**Screening crystals of space group R3 for a set value of band gap**

The goal is a crystal with a band gap of 4.207 eV, within 0.200 eV, from among 10 crystals of space group R3. Each candidate is computed separately using PW91 in FLEUR MaX-R8.1. The crystal structures were relaxed beforehand with PBEsol.

The candidates and their known mean atomic masses are listed here.

| candidate | mean atomic mass (u) |
|---|---|
| LuAlGa2O6 | 43.7 |
| LaLuSc2O6 | 50.0 |
| AlGa2InO6 | 37.7 |
| LaYSc2O6 | 41.4 |
| Al3GaO6 | 24.7 |
| LuAl3O6 | 35.2 |
| Al4NiCu3 | 44.7 |
| TiFeRuBiO6 | 51.0 |
| TiFe2BiO6 | 46.5 |
| AlGa2InS6 | 47.4 |

For crystals of space group R3, earlier results indicate that the band gap is mostly smaller where the mean atomic mass is higher. This serves as a guide.

1. The first candidate is LuAlGa2O6. Its band gap comes out as 3.255 eV.
2. Since the value is too low, the search moves to a lower mean atomic mass. LaYSc2O6, with 41.4 u, gives 4.164 eV.

This is the crystal sought. The search ends after two runs.